### Searching crystals that contain mercury for a wanted band gap

This search goes through 12 crystals that contain mercury to find a band gap of 1.010 eV, within 0.080 eV. We calculate the band gap with G0W0@PBE in VASP for one crystal at a time. We use crystal structures that PBE relaxed beforehand. For every candidate, we already know the mean atomic mass, listed here:

```
candidate     structure  mean atomic mass (u)
HgSbAsO6           P312                    55
MgZnHgTe3          P3m1                   112
MgHgS2             P3m1                    72
Ga2HgS4           P-42m                    67
HgHF       half-Heusler                    74
Cs2HgPbF6        P4/mmm                    79
HgTe             P3_221                   164
BeCdHgTe3          P3m1                   117
HgAs2O6           P-31m                    50
Cs2CaHgF6         Fm-3m                    62
Zn2CdHgS4          P3m1                    72
ZnCdHgS3           P3m1                    79
```

To choose among the candidates, the search uses what earlier results show for crystals that contain mercury, namely that a higher mean atomic mass mostly comes with a smaller band gap. The first candidate, Cs2CaHgF6, gives 6.168 eV. Since the value is too high, we choose HgTe, with a higher mean atomic mass of 164 u. The calculation gives 1.007 eV. This crystal is therefore the one the search looks for.